A worked search: the change in volume per atom of indium-doped crystals

In this example we had 12 indium-doped crystals and wanted to find one with a change in volume per atom of 1.95 %, within 0.10 %. We calculated the change in volume per atom with r2SCAN in VASP, one candidate at a time.

The distance to the site's neighbours of each candidate was already known from earlier calculations. We listed these values in the table below.

<table>
<tr><th>candidate</th><th>crystal structure</th><th>defect</th><th>mean distance to neighbours (Å)</th></tr>
<tr><td>SiGe</td><td>I2_12_12_1</td><td>In-doped, cell of 32 atoms</td><td>2.563</td></tr>
<tr><td>Hf2SnC</td><td>P6_3/mmc</td><td>In-doped, cell of 32 atoms</td><td>3.203</td></tr>
<tr><td>Cd6TeSeS4</td><td>P3m1</td><td>In-doped, cell of 36 atoms</td><td>2.565</td></tr>
<tr><td>Ge2SiN4</td><td>spinel</td><td>In-doped, cell of 28 atoms</td><td>2.146</td></tr>
<tr><td>ScTe</td><td>NiAs type</td><td>In-doped, cell of 36 atoms</td><td>3.112</td></tr>
<tr><td>Mg2Cd3Ag3</td><td>P-6m2</td><td>In-doped, cell of 24 atoms</td><td>3.022</td></tr>
<tr><td>Cu2HgGeS4</td><td>I-42m</td><td>In-doped, cell of 32 atoms</td><td>2.541</td></tr>
<tr><td>RhO2</td><td>P4_2/mnm</td><td>In-doped, cell of 24 atoms</td><td>2.084</td></tr>
<tr><td>Cu2AgSn</td><td>P-6m2</td><td>In-doped, cell of 32 atoms</td><td>2.701</td></tr>
<tr><td>SiC</td><td>P6_3mc</td><td>In-doped, cell of 32 atoms</td><td>2.119</td></tr>
<tr><td>TiIrO4</td><td>Cmmm</td><td>In-doped, cell of 24 atoms</td><td>2.119</td></tr>
<tr><td>ZrSiC2</td><td>R3m</td><td>In-doped, cell of 28 atoms</td><td>2.313</td></tr>
</table>

Among indium-doped crystals, a larger distance to the site's neighbours had mostly gone together with a smaller change in volume per atom in earlier results. This pattern helped us decide which candidate to try.

We began with In-doped Mg2Cd3Ag3 and obtained a change in volume per atom of 0.75 %. Too low. We moved to a crystal with a smaller distance to the site's neighbours and chose In-doped Cd6TeSeS4, at 2.565 Å. Its result was 1.01 %. This was too low, so next we chose a crystal with a smaller distance to the site's neighbours: In-doped Ge2SiN4, whose distance to the site's neighbours is 2.146 Å. It gave 3.14 %. Using a linear estimate from the last two results, we expected the target at a distance to the site's neighbours of about 2.380 Å. Among the remaining candidates, In-doped ZrSiC2 was nearest, at 2.313 Å. It gave 2.95 %. Too high. We moved to a crystal with a larger distance to the site's neighbours and chose In-doped SiGe, at 2.563 Å. Its result was 1.89 %. This was the crystal we had been looking for, so the search stopped here.